Search over biaxial strain in the (010) plane for SiGeP2O (P2_1). Goal: minimum direct gap = 1.28 eV within 0.01 eV. Runs: PBEsol, VASP 6.6.1. Runs are available only at 0, +0.5, +1 and +1.5 %.

Start at 0 %. Result: 1.19 eV.

Result of the first run is below the target. That run already sat at the limit of the range, so the search can only move one way. +1 % gives 1.28 eV.

The result is close enough to 1.28 eV. Search ends.